**Tuning the electron affinity of ZnS (P6_3mc) by thickness of a film with (11-20) faces**

Calculations with HSE06@PBE, performed in GPAW 26.7.0, are used to determine the thickness of a film with (11-20) faces at which ZnS (P6_3mc) attains an electron affinity of 2.96 eV, within 0.02 eV. The crystal structures were relaxed beforehand with PBE, a different method from the one used for these values. Runs are restricted to the settings 3.8, 5.8, 7.7 and 9.6 Å.

The first run, at 9.6 Å, gives 3.37 eV. At the limit of the range the value obtained was higher than required. The search therefore moves inward to 5.8 Å, for which the calculation gives 3.27 eV. The direction was correct, though the step was too small. At 3.8 Å, further along, the result is 2.96 eV. As this is within the tolerance of the target value, no further runs were made. The search required three runs.